### Controlling the band gap of Ba2SrTi3O9 (Cmmm) through the share of Ti replaced by Hf

Calculations with PBE+U in VASP 6.6.1 were used to establish the share of Ti replaced by Hf at which Ba2SrTi3O9 (Cmmm) attained a band gap of 2.275 eV, with a tolerance of 0.070 eV. Structural relaxation had been carried out beforehand with PBE, and those structures were used without change. The grid of settings comprised 0, 33.3, 66.7 and 100 % only.

A first calculation was made at 100 % and gave 3.603 eV. Since the result from the extreme setting used first was too high, all remaining candidates lay on one side of it. The run with 66.7 % followed and yielded 2.873 eV. According to a linear estimate based on the last two runs, the target lay at about 39 %. The next run was therefore made at 33.3 %, giving 2.551 eV. A linear estimate from the last two runs placed the target near 5 %, so the next run was made at 0 %, the closest available setting. It gave 2.262 eV. This lay close enough to the target of 2.275 eV, and the search stopped after four runs.